Among 11 crystals of three elements, we look for a band gap of 3.177 eV within 0.090 eV, computing each candidate with B3LYP in PySCF 2.15.1. Before these calculations, we relax the crystal structures with PBEsol.

The following table gives the known mean atomic mass of each candidate:

| candidate | mean atomic mass (u) |
|---|---|
| GeSn2Te3 (P-3m1) | 115.5 |
| HgCdSe2 (P3m1) | 117.7 |
| GaAlSb2 (P3m1) | 85.1 |
| BaHfS3 (cubic perovskite) | 82.4 |
| B4SbP3 (P-43m) | 32.2 |
| AlIn3As4 (I-42m) | 83.9 |
| Ba3PbS4 (Pm-3m) | 93.4 |
| LaYO3 (P3m1) | 55.2 |
| Cu3AgO2 (R-3m) | 55.1 |
| B2SbP (P-4m2) | 43.6 |
| ScAgSe2 (P-3m1) | 77.7 |

Among crystals of three elements, a higher mean atomic mass has mostly gone together with a smaller band gap in earlier results, and the search makes use of this.

We start with LaYO3. The calculation gives 5.948 eV. Since the result is too high, we go to a higher mean atomic mass: GeSn2Te3, at 115.5 u, gives 0.771 eV. A linear estimate from the last two results places the target near a mean atomic mass of 87.5 u. We take GaAlSb2, the closest remaining candidate at 85.1 u, and obtain 1.221 eV. The result lies below the target. We move to a lower mean atomic mass and choose ScAgSe2 (77.7 u), which yields 1.687 eV. The search ends here without a match. The results so far and the search rule place the wanted mean atomic mass between 55.2 u and 77.7 u, but none of the untried candidates falls in that range. The closest value comes from ScAgSe2, at 1.687 eV.